Using PBEsol in GPAW, we look for the biaxial strain in the (0001) plane at which the density of ScAuO2 (P6_3/mmc) equals 8.167 g/cm³ to within 0.030 g/cm³. The choice is limited to -1.5, 0, +1.5 and +3 %. Runs at other settings are not possible.

The search begins at 0 %, with a result of 8.342 g/cm³. The result so far is too high, and stretching a crystal usually lowers its density. On that basis the search continues with +1.5 %, which returns 8.172 g/cm³. The result lies within the tolerance, which completes the search after two runs.